The Fermi velocity of PtTe (R-3m) depends on the biaxial strain in the (0001) plane. The setting at which it reaches 8.07 ×10⁵ m/s, within 0.01 ×10⁵ m/s, is located here by calculations with PBE+D3(BJ) in VASP 6.6.1. It should be understood that results can be obtained solely at -2, -1, 0, +1 and +2 %.

A first calculation at 0 % yields 8.03 ×10⁵ m/s. As the result is too low and its dependence on the setting is not yet known, a second run is carried out at -1 %. The value obtained is 8.08 ×10⁵ m/s. The result is thus close enough to the target, and the search is complete after two runs. Exactly 8.07 ×10⁵ m/s would, on interpolation between the runs, correspond to a setting of about -0.80 %.